The mean nearest-neighbour distance of WC (WC type) is to be brought to 2.197 Å, within 0.001 Å. The required biaxial strain in the (0001) plane is found by runs with PBE, done in CP2K. The runs are limited to -1, -0.5, 0, +0.5 and +1 %.

First, 0 % is tried. It gives 2.202 Å. -1 % is chosen next. The reason is that the current value is too high and stretching a crystal usually moves its atoms apart. The run at -1 % gives 2.192 Å.

The last two runs are joined by a straight line. It meets the target at about -0.50 %. At -0.5 %, the nearest setting, 2.197 Å is found. The result is close enough to 2.197 Å, and the search is complete.